The task here is to find the pressure at which the lattice parameter a of GaInO3 (R-3) comes to 5.1830 Å, within 0.0050 Å. We answer it by calculation with PBEsol in VASP. We are restricted to the settings 0, 4, 8 and 16 GPa, since these are the only ones for which calculations can be run.

We begin at 0 GPa and obtain 5.2421 Å. It helps here to recall that pressure usually shortens the lattice parameters. The value obtained so far is too high, so the next run uses 4 GPa, on the side this indicates, and yields 5.2128 Å. Drawing a straight line through the last two results, we expect the target at about 8.1 GPa. The closest setting we can use is 8 GPa. It gives 5.1862 Å. That is within the tolerance, and the search stops here.

The following table summarizes the runs just described, listed in the order in which they were made.

| pressure (GPa) | a (Å) |
|---|---|
| 0 | 5.2421 |
| 4 | 5.2128 |
| 8 | 5.1862 |